Calculations with HSE06@PBE in GPAW 26.7.0 were used to find which of 14 crystals that contain phosphorus has a minimum direct gap of 1.7 eV, within 0.2 eV. We calculated one candidate at a time. The crystal structures had been relaxed beforehand with a different method, PBEsol.

The mean atomic mass of each candidate is already known and is listed below.

| candidate | structure | mean atomic mass (u) |
|---|---|---|
| B3SbAsP | P3m1 | 43.35 |
| Ga4SbAsP2 | Cm | 67.19 |
| Al4As3P | P3m1 | 45.46 |
| Al5AsP4 | Imm2 | 33.37 |
| P2O5 | Fdd2 | 20.28 |
| AlPO4 | P-42_1m | 20.33 |
| B6PN5 | R3 | 13.82 |
| Li6AsPO8 | P23 | 17.22 |
| BaPO3 | P2_1/c | 43.26 |
| Ga3InAsP3 | Cm | 61.48 |
| Li16Ta2P8O | R-3 | 27.29 |
| NaLi5P2 | P3m1 | 14.95 |
| B2SbP | P-4m2 | 43.59 |
| Li2NbPO6 | R3 | 23.38 |

For crystals that contain phosphorus, earlier results indicate that the minimum direct gap is mostly smaller where the mean atomic mass is higher. The choice of candidates follows this trend.

The first calculation, for Li6AsPO8, gave 6.4 eV.

Since the value was above the target, we chose a crystal with a higher mean atomic mass. The choice was Al4As3P, at 45.46 u, which gave 2.5 eV.

To lower the result, the next candidate needed a higher mean atomic mass. Ga3InAsP3, with 61.48 u, gave 1.8 eV.

It is therefore the crystal that was looked for. The search required three runs.